## Screening crystals of three elements for a chosen volume per atom

The aim was to find, among 16 crystals of three elements, one whose volume per atom is 11.48 Å³ to within 0.60 Å³. I used PBE in VASP and calculated one candidate at a time.

The table below gives the known mean atomic mass of every candidate.

```
candidate                  mean atomic mass (u)
Ru6GePb (P-6m2)                          110.78
CoIr2Ru (C2/m)                           136.11
ZrCrN2 (P4/mmm)                           42.81
TaCrN2 (Pmm2)                             65.24
HfSi5Ge6 (P3m1)                           62.89
ErIn2Co9 (P6_3/mmc)                       77.27
Li3Ni2Ge3 (Pn-3m)                         44.51
Hf4CN2 (I4/mmm)                          107.71
ScAlO3 (cubic perovskite)                 23.99
ScAgSe2 (P4/mmm)                          77.69
Ho9Cr4Pd (P6_3/mmc)                      128.48
La3SeS2 (Immm)                            93.30
HfMo2N3 (C2/m)                            68.74
LuTaO4 (P-4m2)                            69.99
CrMoC2 (R-3m)                             42.99
InCo4Bi (P-6m2)                           93.26
```

I relied on a trend seen in earlier results for crystals of three elements: where the mean atomic mass is higher, the volume per atom is mostly larger as well. The first candidate is TaCrN2, and its volume per atom comes out as 9.63 Å³. That is too low, so I turned next to a crystal with a higher mean atomic mass: ErIn2Co9, whose mean atomic mass is 77.27 u. It gives 13.82 Å³. The linear estimate from the last two results is a mean atomic mass of about 70.55 u. Among the remaining crystals, LuTaO4 with 69.99 u is nearest, and its result is 11.28 Å³. This crystal meets the target of 11.48 Å³, and I ended the search here.